### Progress on screening crystals of space group Cm that contain sulfur by density

The task is to pick out, from 10 crystals of space group Cm that contain sulfur, one with a density of 4.99 g/cm³ within 0.10 g/cm³. The candidates are calculated singly with r2SCAN in the unnamed plane-wave code.

Below is the mean atomic mass for every candidate, known before the search starts.

| candidate | mean atomic mass (u) |
|---|---|
| Ag10P2S8ICl3 | 67.9 |
| ZnHg3Te2S2 | 123.3 |
| Cd3HgTeS3 | 95.2 |
| Ag3Te2C3SN3 | 57.4 |
| Hg4Se3S | 133.9 |
| MgHgS2 | 72.3 |
| Mg2Cd2TeS3 | 62.2 |
| Cu2AgC3S3N3 | 34.1 |
| GaCd2AgSe3S | 83.9 |
| Ga4Te2SeS3 | 70.9 |

Earlier results for crystals of space group Cm that contain sulfur show that those with a higher mean atomic mass mostly have a higher density. We use this to guide the choice.

First up is Hg4Se3S, with a density of 7.76 g/cm³. Too high. Going to a lower mean atomic mass, we tried GaCd2AgSe3S (83.9 u) and got 5.37 g/cm³. The straight line through the last two results reaches the target at a mean atomic mass of about 76.0 u, so MgHgS2, with 72.3 u, is next. It comes out at 4.95 g/cm³. So this is the crystal we were looking for, and the search ends after three runs.